### Searching crystals that contain gallium for a chosen minimum direct gap

Goal: among 11 crystals that contain gallium, find one whose minimum direct gap is 6.9 eV within 0.1 eV. Method: HSE06@PBE calculations in GPAW, one candidate after another. The structures used here are not relaxed with the same method. They were relaxed earlier with PBE. We already know the mean atomic mass of each candidate. These values are listed here.

| candidate | structure | mean atomic mass (u) |
|---|---|---|
| Ga5InAs3P3 | P31m | 65.09 |
| Ga2InP3 | Cm | 57.86 |
| Al3Ga3Sb3As2P | P31m | 69.68 |
| AlGaAg2S4 | I-4 | 55.09 |
| Ga5InAsP5 | P3m1 | 57.77 |
| GaInO3 | R-3 | 46.51 |
| Al3GaIn2As6 | Cm | 69.15 |
| AlGaS3 | R-3 | 38.58 |
| AlGa2As3 | Cm | 65.20 |
| YAlGa2N4 | P-42m | 38.92 |
| K4LiGaF8 | C2/m | 27.50 |

For crystals that contain gallium, earlier results give a useful rule: when the mean atomic mass is higher, the minimum direct gap is mostly smaller. The choice below follows this rule.

The first calculation is for Al3GaIn2As6 and gives 1.2 eV. Too low. Following the rule of thumb, we pick K4LiGaF8, with a lower mean atomic mass of 27.50 u. The result is 6.9 eV. The value is within the tolerance. This crystal is therefore the one sought, and the search ends after two runs.